I searched for the biaxial strain in the (0001) plane that gives TiMoN2 (P-3m1) a mean nearest-neighbour distance of 2.157 Å, accepting a deviation of 0.001 Å. All runs used PBE with VASP 6.6.1. It should be said that the calculations are restricted to 0, +0.5, +1 and +1.5 %.

At +1.5 %, the calculation gives 2.160 Å. Because stretching a crystal usually moves its atoms apart, and the current value is too high, the appropriate next step is +0.5 %. The run there gives 2.152 Å. A straight line through the last two runs reaches the target at about +1.12 %. The nearest available setting is +1 %, which gave 2.156 Å. This lies within the tolerance, so the search ends here.